Using r2SCAN in VASP, I look for the strain along [100] under uniaxial stress at which TaNbN2 (Pm) reaches a density of 11.051 g/cm³, within 0.010 g/cm³. Available settings: -2, -1, 0, +1 and +2 %. Calculations at other settings are not possible.

Run one, at +2 %: 10.829 g/cm³. So far the result is too low. Because stretching a crystal usually lowers its density, the next run used +1 %. It gives 10.885 g/cm³. A straight line through the last two runs reaches the target at about -2.0 %. The nearest available setting is -2 %, which gives 11.047 g/cm³. That is within the tolerance, so the search ends here.